Screening films that contain sodium for a given ionisation energy

This entry searches 13 films that contain sodium for one with an ionisation energy of 6.1 eV, within 0.2 eV. Candidates are calculated one by one with PBEsol in GPAW 26.7.0. The band gap of each candidate is known from earlier calculations. The table lists them.

```
candidate,crystal structure,film,band gap (eV)
Na3Sb(0001),P6_3/mmc,4.7 Å,0.618
NaLiSb2Se4(010),Cm,14.3 Å,0.328
NaZnF3(001),Pnma,10.8 Å,3.703
NaSrAs(10-10),P-62m,6.7 Å,0.299
Na2HCl(11-20),R-3m,7.4 Å,3.322
NaAsF6(001),Fm-3m,4.0 Å,5.415
NaSb(001),P2_1/c,16.4 Å,0.685
Na3I2Br(11-20),P-6m2,8.6 Å,3.622
K4NaCl5(001),I4/m,9.2 Å,4.976
Na3AlGeSe(010),Ima2,20.6 Å,0.443
NaClO4(001),Cmcm,7.1 Å,5.688
NaGaTe2(101),I4/mcm,13.0 Å,0.831
Na3AlP2(001),Ibam,6.7 Å,0.947
```

The choice follows a trend seen in earlier results for films that contain sodium. There, a larger band gap mostly means a higher ionisation energy. Na3AlGeSe(010) is calculated first. It gives 2.6 eV. Too low. Next is a crystal with a larger band gap, NaZnF3(001) at 3.703 eV. Result: 7.2 eV. A straight line through the last two points meets the target near a band gap of 2.923 eV. Among those left, Na2HCl(11-20) is nearest with 3.322 eV. Its result is 4.8 eV. A linear estimate from the last two results gives a band gap of about 3.528 eV. The nearest candidate left is Na3I2Br(11-20) (3.622 eV). Result: 6.2 eV. That matches 6.1 eV. Search done after four runs.